## Which of the crystals that contain aluminium has the wanted maximum zone-centre phonon frequency without LO shift

We seek, among 10 crystals that contain aluminium, one with a maximum zone-centre phonon frequency without LO shift of 435.42 cm⁻¹ (tolerance 20.00 cm⁻¹). Candidates are calculated one by one with PBEsol in VASP.

The candidates and their bulk moduli, as found in earlier calculations, are given in the table.

```
candidate	bulk modulus (GPa)
Al3GaO6 (R-3)	187.5
Al2CuAgO4 (P-6m2)	176.5
Al3CuRu (I4mm)	154.1
Al4Pt (I4/mmm)	109.9
InAlN2 (Cm)	164.6
AlIn4Sb3As2 (Cm)	49.3
Sc3AlInN5 (Cm)	212.6
YAlO3 (Imma)	200.4
AlInO3 (C2/m)	156.4
KAl2Ga (F-43m)	38.7
```

For crystals that contain aluminium, earlier results show the maximum zone-centre phonon frequency without LO shift is mostly higher where the bulk modulus is higher. That points the way.

Starting with KAl2Ga, the calculated maximum zone-centre phonon frequency without LO shift is 232.49 cm⁻¹.

Too low, so Al4Pt is tried next, with its higher bulk modulus of 109.9 GPa. Result: 330.01 cm⁻¹.

From the last two results, a straight line places the target at about 186.9 GPa in bulk modulus. We take Al3GaO6 (187.5 GPa) and obtain 705.13 cm⁻¹.

Too high, so Al3CuRu is tried next, with its lower bulk modulus of 154.1 GPa. Result: 430.65 cm⁻¹.

This crystal therefore meets the requirement, which ends the search.